We have 10 crystals that contain scandium and want one whose minimum direct gap is 2.94 eV, give or take 0.10 eV. The minimum direct gap is calculated with LDA in SIESTA 5.4.2, one candidate at a time.

Earlier calculations already give the mean nearest-neighbour distance of each candidate, listed below.

```
candidate             mean nearest-neighbour distance (Å)
ScNbPb2O6 (Pmm2)                                     2.05
ScGa2InO6 (R3)                                       1.96
ScNiP (half-Heusler)                                 2.41
ScNbO4 (Cmmm)                                        1.98
ScSb3Te5S (R3m)                                      2.91
MgScS2I (I-4m2)                                      2.53
YSc2AlN4 (P1)                                        2.10
YSc2InN4 (C2/m)                                      2.26
ScTa2AlO8 (P2)                                       1.91
ScGaInN3 (P3m1)                                      2.19
```

Previous calculations on crystals that contain scandium show a pattern: where the mean nearest-neighbour distance is larger, the minimum direct gap is mostly smaller. This steers our choice.

Starting with ScNiP, we get a minimum direct gap of 1.48 eV. To bring the value up to the target, we chose a crystal with a smaller mean nearest-neighbour distance, namely ScNbO4 at 1.98 Å. The result is 2.10 eV. The value is too low, so we went for ScTa2AlO8, which has a smaller mean nearest-neighbour distance of 1.91 Å. It gives 3.82 eV. Going by a linear estimate from the last two results, the target lies at a mean nearest-neighbour distance of about 1.95 Å. The best match left is ScGa2InO6 at 1.96 Å, giving 3.07 eV. We are stopping the search at this point. Based on what we have computed and on the rule we followed, the wanted mean nearest-neighbour distance lies somewhere between 1.96 Å and 1.98 Å. None of the candidates still untried sits in that interval. For the record, ScGa2InO6's value of 3.07 eV was the closest we got.